Using VASP with rev-vdW-DF2, we vary the biaxial strain in the (010) plane for Mo2Te3Se (Imm2) until its band gap comes to 0.737 eV, within 0.004 eV. Calculations can be done at -1, 0, +1 and +2 % only, which sets the resolution of the answer.

Starting from −1 %, the calculation returns 0.745 eV.

Run one was made at the edge of the available settings. Its value was too high, which leaves settings on one side only. Setting +1 % comes next and gives 0.675 eV.

The target lies between the results at −1 % and +1 %, so we run at 0 %, which lies between them. It gives 0.723 eV.

No setting meets the tolerance. The target of 0.737 eV lies between the results for −1 % and 0 %, which are neighbouring settings, but neither is close enough. The nearer one is −1 %, with 0.745 eV. A straight line between the two results reaches the target at about −0.6 %.

The runs from this report are summarised below in the order they were made.

| strain (%) | band gap (eV) |
|---|---|
| −1 | 0.745 |
| 1 | 0.675 |
| 0 | 0.723 |